## Target lattice parameter a for LuB2 (P6/mmm): search over share of Lu replaced by Zr

The aim is to find the share of Lu replaced by Zr at which the lattice parameter a of LuB2 (P6/mmm) reaches 3.172 Å, within 0.003 Å. This is determined by calculations with PBEsol in VASP. Runs can be performed at 0, 33.3, 66.7 and 100 %, and at no other setting.

A first calculation at 0 % gives 3.216 Å.

The first run used the extreme setting at one end of the available range, and its value was already too high. Only settings on one side of it could therefore bring the value down, and the next run used 66.7 %, which gave 3.174 Å.

This meets the target within the tolerance. In total, two runs were needed.